The question is at which pressure the Fermi velocity of CuAu2Sn (Heusler) equals 9.719 ×10⁵ m/s, to within 0.020 ×10⁵ m/s. It is answered by PBEsol calculations carried out in VASP 6.6.1. Runs are available only at the following settings: 0, 2, 4 and 6 GPa.

The first run is made at 0 GPa and gives 9.239 ×10⁵ m/s. The first run used a setting at one end of the available range and gave a value below the target. Only settings on one side remain. The next run uses 2 GPa and gives 9.414 ×10⁵ m/s. The last two results, joined by a straight line, put the target near 5.5 GPa. The run is made at 6 GPa, the closest available setting, and gives 9.720 ×10⁵ m/s. The result agrees with the target of 9.719 ×10⁵ m/s within the tolerance. The search is complete after three runs.